### Which strain along [001] under uniaxial stress gives AlRu (CsCl type) the Fermi velocity we want?

Using LDA in PySCF, we search for the strain along [001] under uniaxial stress at which the Fermi velocity of AlRu (CsCl type) equals 5.744 ×10⁵ m/s within 0.006 ×10⁵ m/s. The crystal structures had been relaxed with r2SCAN before these calculations. You can only run the calculation at the following settings: -3.6, -2.4, -1.2 and 0 %.

The calculation at 0 % comes out at 5.726 ×10⁵ m/s. Our first run sat at the end of the range of settings, and its value came out too low. Only settings on one side remain, so we try -2.4 % next, which gives 5.787 ×10⁵ m/s.

Fitting a straight line through the last two runs gives about -0.7 % for the target. The next run is therefore at -1.2 %, the nearest available setting, and gives 5.745 ×10⁵ m/s. This lies within the tolerance of the target, so no further runs are needed.

All runs so far are summarised below, listed in the order in which they were made.

| strain (%) | mean Fermi velocity (×10⁵ m/s) |
|---|---|
| 0 | 5.726 |
| -2.4 | 5.787 |
| -1.2 | 5.745 |